This section determines the biaxial strain in the (110) plane at which SiO2 (rutile) has a minimum direct gap of 3.9 eV, within 0.1 eV, using LDA in FLEUR. All calculations use structures relaxed beforehand with PBEsol. For this search, the permitted settings are 0, +1.5, +3 and +4.5 % and no others.

The first run, at +3 %, gives 4.4 eV. With the value above the target and only one run so far, a second run at +1.5 % is needed. It yields 4.9 eV. A straight line through the last two runs reaches the target at about +4.5 %. The nearest available setting is +4.5 %, which gives 3.9 eV. This lies within the tolerance, and the search ends here.

All runs described above are listed below in the order in which they were made.

```
strain (%)  minimum direct gap (eV)
3                               4.4
1.5                             4.9
4.5                             3.9
```